Among 13 crystals that contain arsenic, one with a band gap of 0.396 eV (tolerance 0.070 eV) is sought. Candidates are calculated one by one using PW91 in PySCF. The geometries were taken from a previous relaxation with PBE. The mean atomic mass is already known for all candidates and is listed as follows.

```
candidate	mean atomic mass (u)
AlInAs2 (P-4m2)	72.9
Ga2AsP (P3m1)	61.3
Al4BiAs3 (P-4m2)	67.7
Al2AsP (Pmc2_1)	40.0
GaAs (zinc blende)	72.3
YAs (rock salt)	81.9
BAs (zinc blende)	42.9
K2AgAs (Cmcm)	65.2
Al2In2SbAs2P (Pmm2)	73.3
Al2AsP (P3m1)	40.0
Al6Sb3As2P (P31m)	59.0
In2Au2SbAs2P (Pmm2)	115.8
Cd2AsCl (P3m1)	83.8
```

For crystals that contain arsenic, earlier results link a higher mean atomic mass to a mostly smaller band gap. The next candidate is chosen on that basis. Starting with BAs, the calculated band gap is 1.252 eV. The result is too high. Al4BiAs3, with a higher mean atomic mass (67.7 u), follows and gives 0.606 eV. Fitting a straight line to the last two results gives a mean atomic mass near 75.8 u. Al2In2SbAs2P, with 73.3 u, is closest among those left and returns 0.370 eV. The search ends here with this crystal. Total: three runs.